This section locates, by PBE calculations in the unnamed plane-wave code, the share of Sc replaced by Al for which the volume per atom of YSc5N6 (C2/m) equals 11.98 Å³ within 0.10 Å³. Calculations are available only at 0, 20, 60, 80 and 100 %.

Starting at 60 %, we obtain 11.10 Å³. Since the result falls short of the target and the direction of change is not yet known, a second run follows at 0 %, yielding 12.04 Å³. This value falls within the tolerance, and no further runs are needed.